# Selecting crystals that contain indium by their effective hole mass

The aim was to find which of 9 crystals that contain indium has an effective hole mass of 0.4 mₑ, within 0.1 mₑ. Candidates were calculated one after another using rev-vdW-DF2 in VASP 6.6.1. Earlier calculations provide the band gap for every candidate. These values are given in the following table.

```
candidate   structure  band gap (eV)
InAlN2           P3m1           0.61
In4Se3S            Cm           0.30
NaInBrCl         Amm2           1.91
InSe             C2/m           0.60
In2SeS           Pnma           0.46
AlIn2Se3           P1           0.69
AlGaIn2Te4       P3m1           0.36
In4SeS3            P1           0.78
MgIn2S4        P6_3mc           0.49
```

The search is guided by a trend seen in earlier results for crystals that contain indium. In these, a larger band gap is mostly accompanied by a larger effective hole mass.

1. We started with InSe, which gave 0.2 mₑ.
2. Since the value was below the target, we chose a crystal with a larger band gap. The choice was In4SeS3, at 0.78 eV, which gave 0.3 mₑ.

It is therefore the crystal that was looked for. The search required two runs.